For MgZnSe2 (R3m) I wanted the pressure at which the band gap reaches 1.89 eV, within 0.02 eV. I searched for it with PBEsol calculations in SIESTA. The available settings are 0, 1.5, 3, 4.5 and 6 GPa. No runs are possible between or beyond these values.

My first run was at 0 GPa. It gave 1.69 eV. My first run used a setting at one end of the available range, and its value was already too low. That left only the settings on one side, so I ran 1.5 GPa next, which gave 1.79 eV. A straight line through the last two runs reaches the target at about 3.0 GPa. The nearest setting available is 3 GPa, and it gave 1.89 eV. Since this lies within the tolerance, no further runs were needed. The search took three runs in total.